# Finding a chosen effective electron mass among crystals that contain germanium

Which of 9 crystals that contain germanium has an effective electron mass of 0.10 mₑ, within 0.02 mₑ? The effective electron mass is calculated for one candidate at a time. The calculations use PBE+D3(BJ) in VASP 6.6.1. The crystal structures were relaxed beforehand with PBEsol.

The table below shows the band gap for each candidate. These values come from earlier calculations.

```json
[
  {"candidate": "SiGe5N8", "structure": "I-4", "band gap (eV)": 2.1},
  {"candidate": "SiGe3O8", "structure": "R-3", "band gap (eV)": 1.7},
  {"candidate": "Si3GeO8", "structure": "C2/m", "band gap (eV)": 3.9},
  {"candidate": "Si3GeO8", "structure": "P3", "band gap (eV)": 4.7},
  {"candidate": "SiGe4SnN8", "structure": "Pm", "band gap (eV)": 1.9},
  {"candidate": "Mg2GeSnO6", "structure": "Cm", "band gap (eV)": 0.4},
  {"candidate": "GeSeS", "structure": "P1", "band gap (eV)": 1.8},
  {"candidate": "Ge2SiN4", "structure": "R3m", "band gap (eV)": 2.0},
  {"candidate": "Rb3Ge3I6BrCl2", "structure": "Cm", "band gap (eV)": 0.5}
]
```

Earlier results for crystals that contain germanium show a trend. Those with a larger band gap mostly have a larger effective electron mass. This guides the choice.

Si3GeO8 (P3) is calculated first. The result is 0.62 mₑ.

The result is above the target. A crystal with a smaller band gap is needed. SiGe3O8 has a band gap of 1.7 eV, and it gives 0.21 mₑ.

Draw a straight line through the last two results. It reaches the target near a band gap of 0.9 eV. The closest remaining candidate is Rb3Ge3I6BrCl2, with 0.5 eV. Its result is 0.10 mₑ.

This crystal meets the target of 0.10 mₑ. The search is complete.